Tuning the change in volume per atom of AlB7P8 (P-6m2) by pressure

At which pressure does the change in volume per atom of AlB7P8 (P-6m2) come to −8.46 %, to within 0.50 %? Calculations with PBE+D3(BJ) in Quantum ESPRESSO are used to find out. Runs are limited to 1.5, 3, 4.5 and 6 GPa.

The search starts at 4.5 GPa, with a result of −9.95 %. The value lies below the target. To fix the direction, a further run at 3 GPa is made. It gives −7.39 %. Settings 3 GPa and 4.5 GPa are adjacent among those available, and the target of −8.46 % lies between their results. Neither result is within the tolerance. The closest is that of 3 GPa, at −7.39 %. Linear interpolation between the two results reaches −8.46 % at about 3.6 GPa.